# Locating the pressure that sets the lattice parameter a of Ga6AgIr (P-6m2)

Calculations with PET-OMAD-S in UPET were used to find the pressure at which Ga6AgIr (P-6m2) has a lattice parameter a of 4.435 Å, within 0.004 Å. Calculations are available only at 0, 2, 4 and 6 GPa.

We started at 6 GPa and obtained 4.388 Å. So far the result is too low. It is known that pressure usually shortens the lattice parameters. The search therefore moves to 4 GPa. There the value is 4.410 Å. Drawing a straight line through the last two results gives about 1.7 GPa for the target. The closest setting available, 2 GPa, gave 4.436 Å. This meets the tolerance. In total, the search required three runs.